Crystals that contain sulfur: selection of a crystal with a given Debye temperature

A crystal with a Debye temperature of 257.4 K, within a tolerance of 7.0 K, is sought among 10 crystals that contain sulfur. Calculations are performed one crystal at a time, with PBE+D3 in CP2K.

Earlier calculations provide the volume per atom for every candidate, as shown below.

| candidate | structure | volume per atom (Å³) |
|---|---|---|
| Cd4Se3S | P-43m | 27.9 |
| CdS | zinc blende | 25.4 |
| Cd4SeS3 | P-43m | 26.2 |
| ZnIn2S4 | I-4 | 23.8 |
| LiSbS2 | R-3m | 20.3 |
| TeSO6 | R-3 | 10.1 |
| Cd2Hg2SeS3 | P3m1 | 26.6 |
| Ag2S | Pn-3m | 26.3 |
| Cd2SeS | P-4m2 | 27.1 |
| LiGaSeS | Cm | 21.4 |

Among crystals that contain sulfur, a larger volume per atom has mostly been found together with a lower Debye temperature in earlier results, and the search is guided accordingly.

LiGaSeS was calculated first and yielded 264.9 K. To bring the value down, the search moved to a larger volume per atom: ZnIn2S4, with 23.8 Å³, gave 258.4 K. The value falls within the tolerance, so the search was stopped at this crystal.